Density of Mo4Se7S (Pm) as a function of biaxial strain in the (001) plane, and where it meets the target

We want to know at which biaxial strain in the (001) plane the density of Mo4Se7S (Pm) comes to 7.17 g/cm³, give or take 0.04 g/cm³. The calculations were done with PBE+D3(BJ) in VASP. Keep in mind that we can run it at -3, -1.5, 0, +1.5 and +3 %, and at no other setting.

At +3 %, the first calculation gave 6.59 g/cm³. The value so far is too low. Since stretching a crystal usually lowers its density, the next setting belongs on the side that corrects this, so I tried +1.5 %, which gives 6.74 g/cm³. The linear estimate from the two latest runs is about -2.8 %. At -3 %, the nearest setting available, the result was 7.25 g/cm³.

The target is between what -3 % and +1.5 % gave, so I chose 0 % in between. That gave 6.90 g/cm³. The target lies between the results at -3 % and 0 %, so the next run was at -1.5 %, in between. It gave 7.07 g/cm³. The closest result comes from -3 %, at 7.25 g/cm³, and it still lies outside the tolerance. The target of 7.17 g/cm³ sits between the results for -3 % and -1.5 %, two neighbouring settings, and a straight line between those results would reach it at about -2.3 %.